### Net spin moment per atom across a set of films that contain cobalt

Among 13 films that contain cobalt, a crystal with a net spin moment per atom within 0.1 μB of 1.3 μB is sought. Each candidate is calculated in turn with PBEsol, using SIESTA.

The density of states near the Fermi level of each candidate, known from earlier calculations, is listed below.

```
candidate	crystal structure	film	DOS within 0.2 eV of the Fermi level (states/eV per atom)
Fe3Co2(001)	I4/mmm	21.1 Å	0.8
SrCo2As2(101)	I4/mmm	11.1 Å	0.8
HfCoSi(110)	half-Heusler	10.1 Å	0.9
Al2CoAg(110)	P4/mmm	8.0 Å	0.5
CoNi(110)	P4/mmm	5.1 Å	1.6
CoCuAg(11-20)	P3m1	5.3 Å	0.8
FeCoNi3(100)	–	7 Å, Co at the surface	1.4
Al6Co4Ni5Ru5(110)	–	10 Å, Co at the surface	0.9
TiCoO3(0001)	R-3	9.2 Å	0.7
CoCu(11-20)	WC type	7.4 Å	1.1
MnCo(110)	CsCl type	4.0 Å	1.6
Fe2Co2NiPt(010)	Amm2	5.5 Å	1.1
BeCoNiGe(110)	F-43m	3.9 Å	0.6
```

Among films that contain cobalt, a higher density of states near the Fermi level has mostly gone with a larger net spin moment per atom in earlier results, and the search uses this as a guide.

Starting with MnCo(110), the result is 1.9 μB. Being above the target, this calls for a lower density of states near the Fermi level. FeCoNi3(100), at 1.4 states/eV per atom, gives 1.3 μB. The crystal matches the target value 1.3 μB within the tolerance, which ends the search.